## A screen of crystals of three elements by volume per atom

Which of 11 crystals of three elements has a volume per atom of 24.7 Å³, within 0.5 Å³? The volume per atom was calculated for one candidate at a time with HSE06 in the unnamed plane-wave code.

The table below lists the mean atomic mass of each candidate, which is already known.

```
candidate          mean atomic mass (u)
HfTi2Te3 (P-62c)                    110
Nb2AlN (P6_3/mmc)                    57
WMoN2 (Pmm2)                         77
LuVO4 (I4_1/a)                       48
Cd3PbSe4 (Pm-3m)                    108
Ru8SiGe7 (R3)                        84
Zr4C3O (Cmmm)                        52
LiAlTe2 (P3m1)                       72
CdSnO3 (R3c)                         56
CdCN2 (R-3m)                         38
Ru2SiGe (P2_1)                       76
```

In earlier results for crystals of three elements, crystals with a higher mean atomic mass have mostly shown a larger volume per atom. This observation is used to choose among the candidates.

For Nb2AlN, the first candidate, the calculated volume per atom is 13.7 Å³.

As the result falls short of the target, the search moves to a higher mean atomic mass. The next candidate, Cd3PbSe4 (108 u), yields 24.6 Å³.

The result falls within the tolerance, so this crystal is the one that was looked for, and the search ends after two runs.